For Ca5Ga2As6 (Pbam), I need the pressure that brings the density to 4.23 g/cm³, within 0.02 g/cm³. The runs use MACE-MPA-0 in MACE. The available settings are 0, 0.5, 1 and 2 GPa, and nothing in between.

I begin with 1 GPa and get 4.20 g/cm³.

The value so far is too low. Since pressure raises the density, I moved to 2 GPa, which gave 4.28 g/cm³.

No setting meets the tolerance. The target lies between the results of 1 GPa and 2 GPa, but neither is close enough. The closer one is 1 GPa, with 4.20 g/cm³. A straight line between the two results reaches 4.23 g/cm³ at about 1.38 GPa.